Finding the biaxial strain in the (001) plane that gives WMo (Cmme) the wanted strain normal to the plane

The aim is to locate the biaxial strain in the (001) plane for which WMo (Cmme) has a strain normal to the plane of -0.7 %, accurate to 0.1 %, and unnamed-code calculations at the r2SCAN level serve this purpose. Because runs can be performed only at -1.6, -0.8, +0.8 and +1.6 %, the discussion that follows is confined to these settings.

A calculation at -0.8 % provides the starting value of 0.7 %. The result so far was too high, and since a crystal that is stretched in a plane usually gets thinner across it, the next run used +0.8 %, which gave -0.7 %. As this result falls within the tolerance around the target of -0.7 %, the search stopped at this point.